Calculations with HSE06@PBE in GPAW 26.7.0 were used to find the biaxial strain in the (10-10) plane giving AlH3 (R-3c) a band gap of 3.749 eV, within 0.010 eV. The structures used here came from an earlier relaxation with PBEsol. Runs were possible only at the following settings: -2.25, -1.5, -0.75 and 0 %.

At -2.25 %, the first run gave 3.900 eV. With the first run already at the end of the available settings and its result too high, only one side was left to search. The run at -0.75 % followed and gave 3.744 eV. With this the target was reached within the tolerance. The search took two runs in total.